**Density of RbNaPb2Cl6 (P4/mmm) as a function of pressure**

Goal: find the pressure at which the density of RbNaPb2Cl6 (P4/mmm) reaches 3.890 g/cm³, within 0.040 g/cm³. Calculations with LDA in GPAW. Only 0, 1.5, 3 and 6 GPa are open for calculation.

The starting run, at 0 GPa, yields 3.684 g/cm³. Current result: too low. Because pressure raises the density, 1.5 GPa is the setting to try next. The run gives 3.864 g/cm³. 3.864 g/cm³ at 1.5 GPa is within tolerance. Search closed after two runs.